We determine the strain along [001] under uniaxial stress at which the density of TaW3 (Ama2) reaches 18.043 g/cm³ to within 0.006 g/cm³, using PBE calculations in CP2K 2026.2. The search is restricted to the discrete settings 0, +0.75, +1.5 and +2.25 %.

Starting at 0 %, we obtain 18.161 g/cm³. The result to date is too high. It is established that stretching a crystal usually lowers its density, so the search continues with +1.5 %, for which a value of 18.082 g/cm³ is obtained.

The last two runs, joined by a straight line, indicate a setting of about +2.24 %. The nearest available choice is +2.25 %, returning 18.041 g/cm³. As this matches 18.043 g/cm³ within the tolerance, the procedure is complete after three runs.